Which of 13 crystals that contain antimony has a longitudinal speed of sound of 4.192 km/s, within 0.030 km/s? We answer this by calculating candidates one by one with PET-OMAD-S in UPET 0.3.1.

Earlier calculations give the volume per atom for every candidate, as listed in the following table.

```
candidate,structure,volume per atom (Å³)
NaMgSb,P4/nmm,26.962
Ta5Sb2As2,C2/m,19.129
AlGa2In3Sb6,C222,31.585
AlGaInSb3,P1,30.591
GaInSb2,P3m1,31.540
Sc4Sb3As,Pm-3m,23.364
Al2InSbAs2,P3m1,26.386
AlIn2BSb2As2,Amm2,25.414
WSb2O6,Aea2,13.500
KLi2Sb,Heusler,22.459
SrAuSb,P6_3/mmc,27.229
Ca3SbAs,Pmm2,35.145
Sr3Zn6Sb3AsP2,P31m,23.363
```

Earlier results for crystals that contain antimony show that those with a larger volume per atom mostly have a lower longitudinal speed of sound. This guides the choice of the next candidate.

1. A first calculation for Sr3Zn6Sb3AsP2 yields a longitudinal speed of sound of 3.892 km/s.
2. This is too low, so we turn to a crystal with a smaller volume per atom: Ta5Sb2As2, with 19.129 Å³. It gives 4.110 km/s.
3. The value lies below the target, so the next candidate should have a smaller volume per atom. We choose WSb2O6 (13.500 Å³) and obtain 4.169 km/s.

It matches the target of 4.192 km/s, and the search stops with this crystal.